The problem is to find the strain along [11-20] under uniaxial stress at which the volume per atom of InSe (R3m) reaches 29.405 Å³, within 0.020 Å³. Calculations with PBE+D3(BJ) in the unnamed plane-wave code are used to answer it. The admissible settings for a run are -1.6, -0.8, 0, +0.8 and +1.6 %. No other values can be treated.

The first run, at 0 %, gives 29.294 Å³.

As the value found so far is too low and stretching a crystal usually gives it more volume, the search continues with +0.8 %. The result at this setting is 29.396 Å³.

This value is close enough to 29.405 Å³, and the search is complete after two runs.